We are looking for a crystal among 10 crystals that contain aluminium whose minimum direct gap is 0.908 eV, give or take 0.100 eV. Each candidate is calculated separately with r2SCAN in Quantum ESPRESSO 7.5. Structure relaxation was done beforehand, using PBE+D3(BJ).

Each candidate comes with a known mean atomic mass, listed below.

```
candidate  structure  mean atomic mass (u)
AlB3PN3         Pmm2                    17
AlBPN          P-6m2                    21
AlB3N4          Pmm2                    14
AlB5N6         P-62m                    14
AlBN2           P3m1                    16
AlB3P4          Pmm2                    23
Al2PN          P-6m2                    25
AlB5P3N3          Cm                    18
AlBP2          P-6m2                    25
AlCuCl2F2       P4mm                    33
```

We can use a trend from earlier results here. For crystals that contain aluminium, those with a higher mean atomic mass mostly have a smaller minimum direct gap.

1. First we calculate AlB3PN3 and get 1.821 eV.
2. Too high. We pick AlB3P4, whose mean atomic mass is higher at 23 u, and obtain 0.876 eV.

This is the crystal we were looking for, so the search stops here.